The task is to find the strain along [100] under uniaxial stress that brings the mean nearest-neighbour distance of Ge9Pb (Imm2) to 2.5155 Å. A deviation of up to 0.0009 Å is accepted. We use PBE in GPAW. We can compute results at -4.5, -3, -1.5 and 0 %, and at no other setting.

The search begins at 0 %, with a result of 2.5230 Å. A value that is too high calls for a change of setting. Since stretching a crystal usually moves its atoms apart, the change went toward −3 %. This gave 2.5157 Å. This is within the tolerance, and the search ends.